### Matching a wanted transverse speed of sound within crystals that contain gallium

Among 10 crystals that contain gallium, we search for one whose transverse speed of sound is 2.50 km/s within 0.09 km/s. The candidates are calculated one by one with CHGNet 0.3.0, using the chgnet package. The candidates and their volume per atom, as known from earlier calculations, are these:

| candidate | volume per atom (Å³) |
|---|---|
| AlGaIn2N4 (Pm) | 13.35 |
| GaP (wurtzite) | 20.82 |
| CsGaTc2O6 (P4/mmm) | 13.60 |
| GaSb (zinc blende) | 30.01 |
| GaInN2 (P3m1) | 13.81 |
| Ga2O3 (R-3) | 10.60 |
| GaSb (wurtzite) | 29.82 |
| GaInAs2 (P3m1) | 26.64 |
| Ga2MoO6 (P4_2/mnm) | 10.78 |
| Ga2BAs3 (P3m1) | 19.91 |

In crystals that contain gallium, as earlier results show, the transverse speed of sound mostly decreases as the volume per atom becomes larger. This served as our guide in the search. Our first candidate, GaSb (wurtzite), gives a transverse speed of sound of 1.12 km/s. Too low, so we move to a smaller volume per atom. The candidate Ga2BAs3 has 19.91 Å³ and gives 1.73 km/s. Since the value is too low, the next choice is CsGaTc2O6, with a smaller volume per atom of 13.60 Å³. Its result is 3.28 km/s. To bring the value down, we take GaInN2, which has a larger volume per atom (13.81 Å³). This gives 2.52 km/s. That matches the target of 2.50 km/s, and the search stops after four runs.